**Mean nearest-neighbour distance across crystals of space group Pm: finding a crystal with a set value**

Problem: which of 13 crystals of space group Pm has a mean nearest-neighbour distance of 2.1197 Å, within 0.0400 Å? The mean nearest-neighbour distance is calculated for one candidate at a time with PBE in VASP 6.6.1. The candidates, with their known mean atomic mass, are:

```
candidate       mean atomic mass (u)
TiPd3Si3Ge                     65.50
Ga3BSb4N8                      51.19
TaNbC2                         74.47
SiGeSn4N8                      49.12
In2SiGeO7                      40.21
MgZn2CdTe4                     97.23
TaNbV2N4                       53.97
Ba2Ca2Li3MgZn4                 55.12
Nb3WSi4                        71.86
Ge4Sn2Te4SeS                   95.78
Co2PdIrGe4                     88.38
K4Si9Sn3P12                    40.61
Ga3InN4                        47.50
```

To guide the choice, we use a trend from earlier results for crystals of space group Pm: those with a higher mean atomic mass mostly have a larger mean nearest-neighbour distance.

Starting with SiGeSn4N8, the calculation gives a mean nearest-neighbour distance of 1.9066 Å. To bring the value up, the next candidate has a higher mean atomic mass: TiPd3Si3Ge (65.50 u). It returns 2.5109 Å. From a linear estimate, the target corresponds to a mean atomic mass near 54.90 u. The closest remaining crystal is Ba2Ca2Li3MgZn4, at 55.12 u, and its result is 3.0317 Å. Here the rule of thumb fails: Ba2Ca2Li3MgZn4 lies further from the target, so more than mean atomic mass matters. The search proceeds. To bring the value down, Ga3BSb4N8 is calculated (mean atomic mass 51.19 u, lower): 1.9014 Å. A straight line through the last two results puts the target at a mean atomic mass of about 51.95 u. Of the remaining candidates, TaNbV2N4 (53.97 u) comes nearest and gives 2.1123 Å. Since this crystal meets the target, the search is complete after five runs.